## A screen of films that contain chlorine for a target electron affinity

We searched 11 films that contain chlorine for an electron affinity of 3.76 eV (within 0.10 eV). The electron affinity of each candidate was computed in turn with LDA in VASP. All structures were taken from an earlier relaxation with r2SCAN.

For reference, the table below lists the band gap of each candidate, taken from earlier calculations.

| candidate | crystal structure | film | band gap (eV) |
|---|---|---|---|
| CsAgCl2(001) | Cmcm | 11.1 Å | 2.529 |
| YClO(100) | P4/nmm | 9.7 Å | 4.185 |
| RbCl(001) | rock salt | 6.7 Å | 4.594 |
| Rb2TeCl6(111) | Fm-3m | 12.2 Å | 2.526 |
| CuAgCl2(001) | – | 11 Å, Cu at the surface | 0.332 |
| NaAgCl2(001) | – | 11 Å, Na at the surface | 1.574 |
| Rb2PdCl6(111) | Fm-3m | 22.8 Å | 1.166 |
| AgCl(001) | – | 11 Å, Ag at the surface | 0.862 |
| KCl(110) | CsCl type | 7.9 Å | 4.056 |
| RbK2Cl3(010) | Immm | 12.7 Å | 4.663 |
| LiAgCl2(001) | – | 11 Å, Li at the surface | 1.836 |

We are guided by earlier results for films that contain chlorine, in which a larger band gap mostly came with a smaller electron affinity.

The first candidate is YClO(100), with an electron affinity of 2.02 eV. The result falls short of the target, which points to a smaller band gap. We therefore take Rb2TeCl6(111) (2.526 eV) and obtain 3.83 eV. This is within the tolerance of the target value, so this crystal is the one we were looking for, found after two runs.